Screening crystals that contain antimony for a target maximum zone-centre phonon frequency without LO shift

The question was which of 16 crystals that contain antimony had a maximum zone-centre phonon frequency without LO shift of 323.3 cm⁻¹, within 20.0 cm⁻¹. I calculated the maximum zone-centre phonon frequency without LO shift for one candidate at a time with PBEsol in VASP.

For each candidate, the mean nearest-neighbour distance from earlier calculations is shown in the table.

```
candidate    structure  mean nearest-neighbour distance (Å)
K2AuSb            Cmcm                               3.0892
InB3Sb4          P-43m                               2.3877
AlSb2As3         I-4m2                               2.6039
ZnAlSbTe           R3m                               2.6294
AlSbP2              Cm                               2.4202
ScSbO4        I4_1/amd                               1.9261
Al4BSb5           Imm2                               2.5161
Ca2SbCl           P3m1                               2.8690
Al7Sb2As2P3        R3m                               2.4370
GaBSbP3           P3m1                               2.1994
In5Sb2As3        I-4m2                               2.7005
NaSbO3             R-3                               2.0627
Al4SbAs3          Pmm2                               2.4875
Ga2SbAs            R3m                               2.5043
AlB2Sb2P         I-4m2                               2.2309
In3Sb2As          Imm2                               2.7028
```

Among crystals that contain antimony, earlier results showed mean nearest-neighbour distance and maximum zone-centre phonon frequency without LO shift mostly moving in opposite directions: a larger mean nearest-neighbour distance usually meant a lower maximum zone-centre phonon frequency without LO shift. This guided the choice.

1. The search began with AlB2Sb2P, for which I got 596.9 cm⁻¹.
2. That was too high, so I took a crystal with a larger mean nearest-neighbour distance next: ZnAlSbTe, with a mean nearest-neighbour distance of 2.6294 Å. It gave 319.9 cm⁻¹.

The result was within the tolerance, so the search among the crystals ended here after two runs.